Selection of crystals that contain silicon with a given minimum direct gap

The aim is to find, among 11 crystals that contain silicon, one with a minimum direct gap of 2.24 eV within 0.10 eV. Candidates are calculated one after the other with PBEsol0 in PySCF 2.15.1. Structural relaxation was done separately, with r2SCAN, before these calculations. The known mean atomic mass of the candidates is as follows.

```
candidate    structure  mean atomic mass (u)
SiGeO4            Cmmm                  27.5
SiGe3             P3m1                  61.5
SiSn       zinc blende                  73.4
Si3Ge             P3m1                  39.2
SiGe       zinc blende                  50.4
Si3Sn             P3m1                  50.7
FeSi             P2_13                  42.0
SiGe2C3           P3m1                  34.9
Si7Sn             Amm2                  39.4
SiC              P-6m2                  20.0
Si5Ge3            Amm2                  44.8
```

Earlier results for crystals that contain silicon show that those with a higher mean atomic mass mostly have a smaller minimum direct gap. This trend guides the choice of candidates.

1. Starting with SiGe3, the result is 1.20 eV.
2. This is too low, so a crystal with a lower mean atomic mass is next: Si3Sn, with a mean atomic mass of 50.7 u. It gives 1.25 eV.
3. Below the target, the search moves to a lower mean atomic mass and takes FeSi (42.0 u). This gives 2.21 eV.

This crystal meets the target of 2.24 eV within the tolerance, and the search stops.